# Search over share of Te replaced by Se for a chosen volume per atom of Li3TlTe3 (Pm-3m)

At what share of Te replaced by Se does the volume per atom of Li3TlTe3 (Pm-3m) come to 25.902 Å³ within 0.400 Å³? I determined this with PBE calculations in GPAW 26.7.0. The available runs cover 0, 33.3, 66.7 and 100 % and nothing in between.

The first run, at 0 %, gives 31.109 Å³. My first run used a setting at one end of the available range, and the value came out too high. That left only the settings on one side. I ran 66.7 % next, and it gave 27.050 Å³.

Drawing a straight line through the last two results puts the target at about 86 %. At 100 %, the nearest setting I can use, the result is 24.918 Å³. Neither 66.7 % nor 100 % gives a result within the tolerance, although these neighbouring settings bracket the target of 25.902 Å³. 100 % is the closer of the two, with 24.918 Å³. If the value changes linearly between them, the target lies at about 85 %.